Which of 9 crystals of space group I4/mmm has a mean nearest-neighbour distance of 2.743 Å, within 0.030 Å? To find out, we calculate the mean nearest-neighbour distance for one candidate after another with r2SCAN in the unnamed plane-wave code.

We already have the mean atomic mass for all candidates, and it is listed here.

```
candidate   mean atomic mass (u)
HfMo3N4                     65.3
TaGa3                       97.5
Hf2Zn                      140.8
LaRu2P2                     80.6
MgZr3                       74.5
MoSn2                      111.1
In4Au                      131.2
Cu2PbS2                     79.7
Co2Pd3Si10                  47.9
```

Since earlier results for crystals of space group I4/mmm show that those with a higher mean atomic mass mostly have a larger mean nearest-neighbour distance, we let the mean atomic mass guide which candidate comes next.

1. The first candidate is Cu2PbS2, and its mean nearest-neighbour distance comes out as 2.541 Å.
2. Because the result is too low, we choose TaGa3 next, whose mean atomic mass of 97.5 u is higher. Its value is 2.680 Å.
3. Drawing a straight line through the two latest results suggests a mean atomic mass of roughly 105.6 u. The closest remaining crystal is MoSn2, at 111.1 u, which yields 2.889 Å.

The search ends here without a match. Going by the results so far and the rule that guided the search, the crystal we are after should have a mean atomic mass between 97.5 u and 111.1 u, but none of the candidates we have not yet tried falls in that range. The closest result came from TaGa3, at 2.680 Å.